Searching crystals of space group R3c for a chosen volume per atom

Among 10 crystals of space group R3c, we calculate the volume per atom of one candidate at a time with r2SCAN in the unnamed plane-wave code, looking for one within 0.5 Å³ of 23.5 Å³.

Here is the known mean atomic mass for each candidate:

| candidate | mean atomic mass (u) |
|---|---|
| LiNbO3 | 29.6 |
| YGaO3 | 41.3 |
| CaHgCl3 | 69.4 |
| NaTaO3 | 50.4 |
| LiSbS3 | 45.0 |
| KTaS3 | 63.2 |
| LiNbSe3 | 67.4 |
| TiMnO3 | 30.2 |
| CaTiO3 | 27.2 |
| SrTiO3 | 36.7 |

Earlier results for crystals of space group R3c offer a useful guide: those with a higher mean atomic mass mostly have a larger volume per atom as well.

Our first calculation, for SrTiO3, gives 12.0 Å³.

The value lies below the target. A crystal with a higher mean atomic mass should help, so KTaS3 (63.2 u) is next, giving 23.2 Å³.

That settles it: this crystal is the one we were after.